**Finding the pressure that gives Ge2SeS (R-3m) a chosen mean nearest-neighbour distance**

Using PBE in VASP 6.6.1, we look for the pressure that brings the mean nearest-neighbour distance of Ge2SeS (R-3m) to 2.744 Å, within 0.006 Å. You may choose only among 0, 2, 4 and 6 GPa, since no other settings can be run.

We start at 0 GPa. This gives 2.755 Å.

We know that pressure usually brings the atoms closer together. With the current value too high, this points to 4 GPa as the next setting, which gives 2.701 Å.

One result at 0 GPa and one at 4 GPa enclose the target. The next step is 2 GPa, between them, with a result of 2.726 Å.

Neither 0 GPa nor 2 GPa gives a result within the tolerance, although 2.744 Å lies between their results and no setting exists between them. Of the two, 0 GPa is closer, with 2.755 Å. If we draw a straight line between the two results, it meets the target at about 0.8 GPa.